## Search over shear strain between [110] and [001] for a set minimum direct gap in NaTaO3 (cubic perovskite)

For NaTaO3 (cubic perovskite), at which shear strain between [110] and [001] does the minimum direct gap come to 2.842 eV within 0.008 eV? This is settled by LDA calculations in VASP 6.6.1. Only 0, +1.5, +3 and +4.5 % are on offer as run settings.

The first run, at 0 %, gives 2.942 eV.

Value too high on the first run, at the limit of the range. With only one side left to try, +3 % is the obvious next step. It returns 2.847 eV.

That is within the tolerance of the target, so the search stops here after two runs.